We want the share of Se replaced by S that brings the volume per atom of CdCu2SnSe4 (I-42m) to 21.35 Å³, to within 0.20 Å³. Calculations with PBEsol in the unnamed plane-wave code are used to find it. Calculations are available only at the following settings: 0, 25, 50, 75 and 100 %.

The search begins with a run at 25 %, which gives 23.12 Å³. This is above the target, and one run does not show which way to go, so a second run is made at 50 %. It gives 22.28 Å³. A linear estimate based on the last two runs points to about 78 %. At 75 %, the closest setting available, we obtain 21.47 Å³. This meets the target within the tolerance, and the search is complete after three runs.